# Mean nearest-neighbour distance of ZrTiGe2 (Amm2) as a function of biaxial strain in the (001) plane

Target: a mean nearest-neighbour distance of 2.63 Å ± 0.01 Å for ZrTiGe2 (Amm2). Parameter varied: biaxial strain in the (001) plane. Method: PET-MAD-S 1.6, UPET. Calculations can be carried out at the following settings only: -2, -1, 0, +1 and +2 %.

An initial run at 0 % returns 2.66 Å. The current result is too high. It is known that stretching a crystal usually moves its atoms apart, so the search moves to −1 %, where the value is 2.63 Å. That lies within the tolerance, and no further runs are needed.